We vary the strain along [100] under uniaxial stress for CaGaPt (Pnma). The goal is a mean nearest-neighbour distance of 2.698 Å, within 0.001 Å. The calculations use PBEsol in the unnamed plane-wave code. Settings in between cannot be run. The allowed settings are -2, -1, 0, +1 and +2 %.

A first run at 0 % gives 2.706 Å. The last result was too high. The next step follows from the fact that stretching a crystal usually moves its atoms apart. We therefore try -2 %. The run gives 2.698 Å. The value lies within the tolerance. We stop after two runs.